# Share of Br replaced by I needed for a given mean nearest-neighbour distance in CsCdBr3 (cubic perovskite)

This search varies the share of Br replaced by I for CsCdBr3 (cubic perovskite). The target is a mean nearest-neighbour distance of 3.060 Å, give or take 0.010 Å. The calculations use PBEsol in VASP 6.6.1. Runs are possible only at 0, 33.3, 66.7, 83.3 and 100 %.

At 66.7 %, the first run yields 3.087 Å. This is too high. One run does not show which way to go. A second run at 100 % gives 3.192 Å. The last change made things worse. We switch to the other side and try 0 %. There the value is 2.969 Å. By a linear estimate, the target lies at about 41 %. The next run is at 33.3 %, the nearest available setting. It yields 3.022 Å. Neither 33.3 % nor 66.7 % gives a result within the tolerance. Their results lie on either side of 3.060 Å. Of the two, 66.7 % comes closer, with 3.087 Å. A straight line through both results meets the target at about 53 %.

The table gives each run in the sequence in which it was done.

```
share replaced (%),mean nearest-neighbour distance (Å)
66.7,3.087
100,3.192
0,2.969
33.3,3.022
```